**Setting the density of TiNi2Sn (Heusler) through the pressure**

At which pressure does the density of TiNi2Sn (Heusler) reach 8.947 g/cm³, within 0.020 g/cm³? Answered by PBEsol calculations in GPAW. The settings are limited to 0, 2, 4, 6 and 8 GPa.

Start at 0 GPa, giving 8.577 g/cm³. The result so far is too low, and pressure raises the density. 2 GPa is therefore next and gives 8.672 g/cm³. A straight line through the last two results points to about 7.8 GPa. 8 GPa is the nearest setting and gives 8.939 g/cm³. That meets the target of 8.947 g/cm³ within tolerance after three runs. Search complete.